The task is to find, among 14 crystals that contain barium, a crystal with a bulk modulus of 65.4 GPa. The tolerance is 5.0 GPa. The calculations use MACE-MPA-0 in MACE 0.3.16, one candidate at a time.

For each candidate, earlier calculations provide the mean nearest-neighbour distance. The table collects these values.

| candidate | structure | mean nearest-neighbour distance (Å) |
|---|---|---|
| Ba2SrO3 | Cmcm | 2.6712 |
| BaSrTi2O6 | Fm-3m | 2.1600 |
| Ba2AlSbO6 | P4/mmm | 2.1579 |
| Ba4ScTa2SbO12 | P4/mmm | 2.2029 |
| Ba2NaLiPd2H6 | P-3m1 | 2.0461 |
| BaSrHfRuO6 | F-43m | 2.1999 |
| BaCaAl8 | Cmmm | 2.8164 |
| BaSn2PbO6 | Fm-3m | 2.2469 |
| Ba2ZnBiAs | Ima2 | 2.9848 |
| Ba2ZrGeO6 | P4/mmm | 2.1711 |
| BaSrGa4 | Pmmm | 2.8624 |
| Ba2SiGe | Amm2 | 3.0086 |
| BaCaAl4Si2Pb2 | P3m1 | 2.7085 |
| BaSrLi8B4O12 | Cmmm | 1.6752 |

Earlier results for crystals that contain barium show a pattern. Those with a larger mean nearest-neighbour distance mostly have a lower bulk modulus. This guides our choice among them. The search begins with BaSrHfRuO6, which gives 167.1 GPa. The result is too high. The search moves to a larger mean nearest-neighbour distance. The next candidate is Ba2ZnBiAs, at 2.9848 Å. It yields 31.7 GPa. Drawing a straight line through the two latest results gives a mean nearest-neighbour distance of about 2.7894 Å. The nearest candidate left is BaCaAl8, with a mean nearest-neighbour distance of 2.8164 Å. Its result is 54.2 GPa. A straight line through the last two results puts the target at a mean nearest-neighbour distance of about 2.7326 Å. Among the remaining candidates, BaCaAl4Si2Pb2 comes nearest, at 2.7085 Å. It gives 42.8 GPa. With BaCaAl4Si2Pb2, the value moved the wrong way. The rule of thumb does not hold here. The mean nearest-neighbour distance alone does not decide the result. We continue. Since the result is too low, the next candidate has a smaller mean nearest-neighbour distance. It is Ba2SrO3, whose mean nearest-neighbour distance is 2.6712 Å. The calculation gives 67.4 GPa. The value meets the target of 65.4 GPa. The search ends with this crystal.